For WSi2 (I4/mmm), which thickness of a film with (110) faces brings the density of states near the Fermi level to 0.78 states/eV per atom, within 0.01 states/eV per atom? Each trial is a PBEsol calculation in VASP 6.6.1. All structures were first relaxed with PBE. The calculations here then started from them. The available settings are 4.6, 6.9, 9.1 and 11.4 Å. There are no runs at any other setting.

We start at 6.9 Å. That gives 0.71 states/eV per atom.
Too low, and one run alone gives no direction. At 9.1 Å the result is 0.53 states/eV per atom.
That took us further off. On the other side, at 4.6 Å, the result is 0.78 states/eV per atom.
This lies within the tolerance of the target, and the search is done.

Written out in one place, the runs above in the order they were made:

<table>
<tr><th>thickness (Å)</th><th>DOS within 0.2 eV of the Fermi level (states/eV per atom)</th></tr>
<tr><td>6.9</td><td>0.71</td></tr>
<tr><td>9.1</td><td>0.53</td></tr>
<tr><td>4.6</td><td>0.78</td></tr>
</table>